Search among crystals of space group P4/mmm for a specified formation energy

The aim was to find which of 12 crystals of space group P4/mmm has a formation energy of -0.616 eV/atom to within 0.070 eV/atom. Candidates were calculated one after another with GPAW 26.7.0 at the PBE level.

Earlier calculations provide the mean nearest-neighbour distance for every candidate. These values are given below.

| candidate | mean nearest-neighbour distance (Å) |
|---|---|
| BaSn2PbO6 | 2.238 |
| Pd2SiGe | 2.652 |
| YInN2 | 2.407 |
| NaLiSc2Se4 | 2.691 |
| Al2Ir | 2.566 |
| Co2RuMo | 2.596 |
| GePbSe2 | 2.985 |
| MnFe2Co9 | 2.504 |
| TiNbAl2Ru4 | 2.654 |
| ZnSnSe2 | 3.004 |
| TiCd2SiO6 | 1.985 |
| ZnSnTe2 | 3.221 |

The choice of the next candidate was based on earlier results for crystals of space group P4/mmm, according to which a larger mean nearest-neighbour distance is mostly accompanied by a higher formation energy.

The calculation for Pd2SiGe, chosen as the first candidate, yielded -0.285 eV/atom. The value being above the target, the next candidate was MnFe2Co9, which has a smaller mean nearest-neighbour distance (2.504 Å). It gave 0.041 eV/atom. The value for MnFe2Co9 runs against the assumed trend and lies further from the target, which shows that more than the mean nearest-neighbour distance is involved. Further candidates were considered. As the value was too high, BaSn2PbO6 was taken next because of its smaller mean nearest-neighbour distance of 2.238 Å. A value of -1.749 eV/atom was obtained. According to a linear estimate, the target corresponded to a mean nearest-neighbour distance of about 2.406 Å. The next candidate was YInN2 (2.407 Å), which gave -0.664 eV/atom. Agreement within the tolerance was thereby obtained, and the search among the crystals was ended after four runs.